Which of 9 crystals of space group I-4 has a band gap of 0.90 eV, to within 0.07 eV? We calculate the band gap with LDA in GPAW 26.7.0, one candidate at a time.

From earlier calculations, the candidates have these values of mean nearest-neighbour distance:

| candidate | mean nearest-neighbour distance (Å) |
|---|---|
| Ga2HgTe4 | 2.6333 |
| Mg2SiPbP4 | 2.3509 |
| SiGeO4 | 1.6487 |
| Al2HgTe4 | 2.6370 |
| ZnIn2Te4 | 2.6564 |
| In2HgTe4 | 2.7762 |
| Na2SbPN4 | 1.8734 |
| YInAg2Te4 | 2.7451 |
| LiAl2AgSe4 | 2.4197 |

We choose with a rule drawn from earlier results for crystals of space group I-4: a larger mean nearest-neighbour distance mostly means a smaller band gap.

We start with LiAl2AgSe4, whose band gap comes out as 2.03 eV. That is too high, so next we take a crystal with a larger mean nearest-neighbour distance: In2HgTe4, whose mean nearest-neighbour distance is 2.7762 Å. It gives 0.47 eV. The linear estimate from the last two results places the target near a mean nearest-neighbour distance of 2.6779 Å. The closest remaining candidate is ZnIn2Te4, at 2.6564 Å, which yields 0.86 eV. So this crystal is the answer, matching 0.90 eV closely enough.